I ask which of 9 crystals that contain potassium has a band gap of 2.11 eV, within 0.10 eV, and calculate the band gap for one candidate at a time with TASK in GPAW 26.7.0. Before these calculations I relaxed the crystal structures with a different method, r2SCAN. For every candidate I already have the mean atomic mass, as the following table shows.

| candidate | structure | mean atomic mass (u) |
|---|---|---|
| K2Te | antifluorite | 68.60 |
| K3Sb | P6_3/mmc | 59.76 |
| K2Mg2SbP | P4mm | 46.59 |
| KTaO3 | cubic perovskite | 53.61 |
| Rb2KInF6 | Fm-3m | 43.88 |
| K2O | antifluorite | 31.40 |
| KSnI3 | cubic perovskite | 107.70 |
| K2CuSb | Cmcm | 65.88 |
| K4ZnAs2 | R-3m | 53.09 |

In earlier results for crystals that contain potassium, crystals with a higher mean atomic mass mostly had a smaller band gap. I rely on this when picking the next candidate.

K4ZnAs2 comes first and gives 2.68 eV. To bring the value down I take K3Sb, whose mean atomic mass of 59.76 u is higher. It yields 2.16 eV. This is the crystal I was looking for.